**Choosing the strain along [0001] under uniaxial stress for a set minimum direct gap in InAlN2 (P3m1)**

The question is which strain along [0001] under uniaxial stress brings the minimum direct gap of InAlN2 (P3m1) to 1.01 eV within 0.01 eV. It is answered by runs with PBEsol in VASP. Runs are possible only at -1, -0.5, 0, +0.5 and +1 %.

The first run is at 0 % and gives 0.93 eV.
The value is below the target. With one point the direction is unknown. A second run at -0.5 % gives 0.97 eV.
Joined by a straight line, the last two runs reach the target at about -1.00 %. So the next run is at -1 %, the nearest setting available. It gives 1.01 eV.
This is within the tolerance of the target. The search ends with three runs in total.